At what biaxial strain in the (001) plane does the volume per atom of MgZn2CdTe4 (Cm) come to 31.142 Å³, within 0.050 Å³? To answer this, we ran calculations with r2SCAN in VASP at a sequence of settings. The set of settings we were able to run comprises -1.5, -0.75, 0, +0.75 and +1.5 % and nothing else.

At 0 %, the first calculation returned 31.400 Å³. Since stretching a crystal usually gives it more volume, and the value found so far was too high, the search shifted to −1.5 %, where the result was 30.927 Å³. A linear estimate from the latest two points places the target at roughly −0.82 %, and the run at the nearest setting, −0.75 %, returned 31.167 Å³. This lies within the tolerance, so the search ended here after three runs.